Among 9 crystals that contain tin, I looked for one with a density of 6.159 g/cm³ to within 0.200 g/cm³, running MS-B86bl in VASP on one candidate after the other.

Here is the mean atomic mass for all candidates, which was known beforehand.

| candidate | mean atomic mass (u) |
|---|---|
| Au8Sn (I4/mmm) | 188.3 |
| SnPbTeSe (Pc) | 133.1 |
| TiSn3O8 (Immm) | 44.3 |
| Zr3Sn (I4/mmm) | 98.1 |
| Zn2Sn (antifluorite) | 83.2 |
| BaSnO3 (cubic perovskite) | 60.8 |
| SnPbTe2 (R3m) | 145.3 |
| TiSnO4 (I4_1md) | 38.4 |
| Ag8Sn (I4/mmm) | 109.1 |

The choice follows a trend seen in earlier results for crystals that contain tin: those with a higher mean atomic mass mostly have a higher density as well.

1. Starting with Au8Sn, the calculated density is 17.720 g/cm³.
2. The result is above the target, so I moved to a crystal with a lower mean atomic mass, namely TiSnO4 at 38.4 u. It gives 5.508 g/cm³.
3. From the last two results, the linear estimate is a mean atomic mass of about 46.4 u. Among those left, TiSn3O8 is nearest with 44.3 u. It gives 6.129 g/cm³.

With this result inside the tolerance, the search is complete after three runs.